The target for Al3Ga3As5N (Pm) is a transverse strain of -0.267 %, within 0.060 %. The setting to find is the strain along [001] under uniaxial stress, and PET-MAD-S 1.6 calculations in UPET are used for it. Only a fixed set of settings can be run here: -2.4, -1.2, +1.2 and +2.4 %.

We start at +2.4 % and get -0.602 %.

The value so far is too low. Since a crystal that is stretched in one direction usually shrinks across it, the next setting to try is +1.2 %. It gives -0.298 %. Good enough. The search is finished.